This search goes through 8 crystals that contain silver looking for a minimum direct gap of 2.408 eV within 0.060 eV. The minimum direct gap of each candidate comes from a separate PBE+D4 calculation in VASP 6.6.1.

From earlier calculations, the volume per atom of every candidate is already known:

| candidate | volume per atom (Å³) |
|---|---|
| AgHF2 (R-3m) | 14.43 |
| BaAg2Se2 (I4/mmm) | 24.28 |
| KAgCl2 (P-3m1) | 25.50 |
| LiAgBrCl (P3m1) | 26.24 |
| Ag3Br2Cl (P-3m1) | 22.67 |
| AgAuO (Cmme) | 17.52 |
| KAgI2 (P-3m1) | 34.37 |
| AgI (P4/nmm) | 30.01 |

Earlier results for crystals that contain silver show that those with a larger volume per atom mostly have a larger minimum direct gap. This guides which candidate to try next. For AgHF2, the first candidate, we get 1.600 eV. We need to go up, so we try Ag3Br2Cl, whose volume per atom of 22.67 Å³ is larger. The calculation gives 1.002 eV. With Ag3Br2Cl, the result moved away from the target. The volume per atom is a useful guide here, but not a complete one. We need to go up, so we try KAgI2, whose volume per atom of 34.37 Å³ is larger. The calculation gives 2.394 eV. That matches 2.408 eV within the tolerance, so this crystal is the one, found after three runs.